**Screening films with (11-20) faces that contain sulfur by ionisation energy**

Which of 11 films with (11-20) faces that contain sulfur has an ionisation energy of 5.94 eV, within 0.08 eV? We calculated the ionisation energy one candidate at a time with PBEsol in GPAW. For each candidate the mean nearest-neighbour distance is already known from earlier calculations:

```
candidate           crystal structure                     film  mean nearest-neighbour distance (Å)
Na3LiS4(11-20)                  P-6m2                   10.8 Å                                2.421
Zn2SeS(11-20)                    P3m1                    3.9 Å                                2.274
K3Na2Bi5S10(11-20)                  –  10 Å, Na at the surface                                2.766
Sn2TeS(11-20)                    R-3m                    8.5 Å                                2.719
ZnHgS2(11-20)                    P3m1                    7.9 Å                                2.331
CdHgS2(11-20)                    P3m1                    6.2 Å                                2.469
CsLuS2(11-20)                    R-3m                    5.9 Å                                2.797
ZnCd2Te2S(11-20)                 P3m1                    6.5 Å                                2.536
Zn3BeSeS3(11-20)                 P3m1                    5.6 Å                                2.208
Zn3TeSeS(11-20)                  P3m1                    4.0 Å                                2.344
CdHgTeS(11-20)                   P3m1                    8.7 Å                                2.563
```

Among films with (11-20) faces that contain sulfur, a larger mean nearest-neighbour distance has mostly gone with a lower ionisation energy in earlier results, and this guides which candidate to try.

For Sn2TeS(11-20), the first candidate, the ionisation energy is 4.53 eV.

Too low, so a smaller mean nearest-neighbour distance was needed next. Zn3TeSeS(11-20), with a mean nearest-neighbour distance of 2.344 Å, yields 5.74 eV.

A straight line through the last two results puts the target at a mean nearest-neighbour distance of about 2.282 Å. Of the remaining candidates, Zn2SeS(11-20) (2.274 Å) comes nearest, and it gives 6.15 eV.

Joining the last two results by a straight line suggests a mean nearest-neighbour distance of roughly 2.310 Å. The closest remaining candidate is ZnHgS2(11-20), at 2.331 Å, which yields 5.93 eV.

With this the target of 5.94 eV is met within the tolerance, and this crystal is the answer.